At which strain along [001] under uniaxial stress does the volume per atom of SbSI (Pnma) come to 29.051 Å³, to within 0.020 Å³? This is answered here by PBE+D3(BJ) calculations using VASP 6.6.1. Runs are limited to the following settings: 0, +0.75, +1.5 and +2.25 %.

The first run, at 0 %, gives 28.803 Å³. Because stretching a crystal usually gives it more volume, a value that is too low indicates on which side the search should continue. Accordingly, +0.75 % is tried next, and 28.919 Å³ is obtained.

A straight line through the last two runs reaches the target at about +1.60 %. The nearest available setting, +1.5 %, gives 29.043 Å³. The run at +1.5 % gives 29.043 Å³, which satisfies the target. In all, three runs were required.